## Search among films with (10-10) faces for a specified surface energy

This entry records the search for a crystal, among 16 films with (10-10) faces, with a surface energy of 2.701 J/m², within 0.070 J/m². The surface energy is calculated with PET-OMat-S in UPET 0.3.1, one candidate at a time.

Earlier calculations provide the mean nearest-neighbour distance for every candidate, as given in the following table.

```json
[
  {"candidate": "Co2Pd(10-10)", "crystal structure": "P6_3/mmc", "film": "14.5 Å", "mean nearest-neighbour distance (Å)": 2.441},
  {"candidate": "CaAs(10-10)", "crystal structure": "P-62m", "film": "4.5 Å", "mean nearest-neighbour distance (Å)": 2.699},
  {"candidate": "TiAl(10-10)", "crystal structure": "P-3m1", "film": "5.1 Å", "mean nearest-neighbour distance (Å)": 2.695},
  {"candidate": "Mg2PtSi(10-10)", "crystal structure": "P6_3/mmc", "film": "11.1 Å", "mean nearest-neighbour distance (Å)": 2.584},
  {"candidate": "AuPdSn2(10-10)", "crystal structure": "P-3m1", "film": "10.8 Å", "mean nearest-neighbour distance (Å)": 2.750},
  {"candidate": "PtRh(10-10)", "crystal structure": "R-3m", "film": "4.7 Å", "mean nearest-neighbour distance (Å)": 2.591},
  {"candidate": "CoCuSn2(10-10)", "crystal structure": "P-3m1", "film": "3.4 Å", "mean nearest-neighbour distance (Å)": 2.541},
  {"candidate": "Cu5Pt(10-10)", "crystal structure": "P-3m1", "film": "6.8 Å", "mean nearest-neighbour distance (Å)": 2.498},
  {"candidate": "Ba3Al3SiGe2(10-10)", "crystal structure": "R32", "film": "6.6 Å", "mean nearest-neighbour distance (Å)": 2.808},
  {"candidate": "TiCrSb2(10-10)", "crystal structure": "P-3m1", "film": "7.0 Å", "mean nearest-neighbour distance (Å)": 2.724},
  {"candidate": "Pb3Te2Se(10-10)", "crystal structure": "P-3m1", "film": "15.5 Å", "mean nearest-neighbour distance (Å)": 3.039},
  {"candidate": "CoPdSn2(10-10)", "crystal structure": "P-3m1", "film": "3.4 Å", "mean nearest-neighbour distance (Å)": 2.562},
  {"candidate": "Ta2NbN3(10-10)", "crystal structure": "P-62c", "film": "4.5 Å", "mean nearest-neighbour distance (Å)": 2.001},
  {"candidate": "HfGaCo(10-10)", "crystal structure": "P-62m", "film": "11.9 Å", "mean nearest-neighbour distance (Å)": 2.525},
  {"candidate": "Hf2NbN3(10-10)", "crystal structure": "P-3m1", "film": "11.0 Å", "mean nearest-neighbour distance (Å)": 2.144},
  {"candidate": "CrGeTe2(10-10)", "crystal structure": "P-3m1", "film": "14.4 Å", "mean nearest-neighbour distance (Å)": 2.820}
]
```

Previous results for films with (10-10) faces suggest that the surface energy is mostly lower when the mean nearest-neighbour distance is larger, and the candidates are chosen accordingly.

The search begins with Ba3Al3SiGe2(10-10), for which the calculated surface energy is 0.672 J/m². Too low. The search turns to Hf2NbN3(10-10), whose mean nearest-neighbour distance of 2.144 Å is smaller, and finds 2.132 J/m². With the value too low, Ta2NbN3(10-10) is chosen next for its smaller mean nearest-neighbour distance of 2.001 Å. The calculation returns 2.673 J/m². This crystal therefore meets the target of 2.701 J/m² within the tolerance and is the one sought.